The question is which share of Al replaced by In brings the lattice parameter a of AlP (zinc blende) to 5.955 Å within 0.020 Å. I calculate this with PBE in VASP. Runs were possible only at 0, 25, 50, 75 and 100 %, so the answer is limited to these settings.

At 50 %, the first result is 5.723 Å. The value is too low. With only one run the direction is unknown, so I try 0 % next, which gives 5.506 Å. The direction was wrong. At 75 %, on the other side, I get 5.838 Å.

That moved in the right direction but fell short, so the next run is at 100 %, further on, with 5.959 Å. This falls within the tolerance, so I ended the search. By interpolation between the runs, the value would be exactly 5.955 Å at about 99.2 %.